Using PBE+D3(BJ) in GPAW, calculate the formation energy of 11 crystals that contain boron one by one until one comes to 0.67 eV/atom within 0.06 eV/atom.

The table gives the mean atomic mass of every candidate, already known before the search.

```
candidate  structure  mean atomic mass (u)
AlB5As6         Amm2                    44
AlBN2             R3                    16
BSbP2           P3m1                    49
Sc3B5N8         P3m1                    19
AlB5N6          Amm2                    14
ScB7N8            Cm                    15
AlB7P2N6          Pm                    16
MgB2I8         P-3m1                    96
AlBP2           P3m1                    25
AlBSb2          Amm2                    70
AlB5P6          Amm2                    22
```

In earlier results for crystals that contain boron, a higher formation energy was mostly found together with a higher mean atomic mass. This steers the choice.

Run 1: AlB5As6, with a formation energy of 0.51 eV/atom. Since the last result is too low, tried BSbP2 (a higher mean atomic mass, 49 u) and got 0.22 eV/atom. BSbP2 breaks the rule of thumb, moving away from the target. So the mean atomic mass does not settle the matter by itself. Carrying on. Since the last result is too low, tried AlBSb2 (a higher mean atomic mass, 70 u) and got 0.66 eV/atom. Match found: this is the crystal that was looked for. Search closed.